For HfTa2Nb3C6 (Cm), the biaxial strain in the (100) plane giving a strain normal to the plane of -2.01 % within 0.20 % is located by calculations with PET-MAD-S 1.6 in UPET. Calculations are available only at the following settings: -3, -1.5, +1.5 and +3 %.

A first calculation at +1.5 % gives -1.29 %. It is known that a crystal that is stretched in a plane usually gets thinner across it. As the value was too high, the search moved to +3 %, and the result was -2.41 %. The target of -2.01 % falls between the results for +1.5 % and +3 %, which are neighbouring settings. Both results miss it by more than the tolerance. The nearest is +3 %, which gives -2.41 %. On a straight line between the two, the target corresponds to roughly +2.5 %.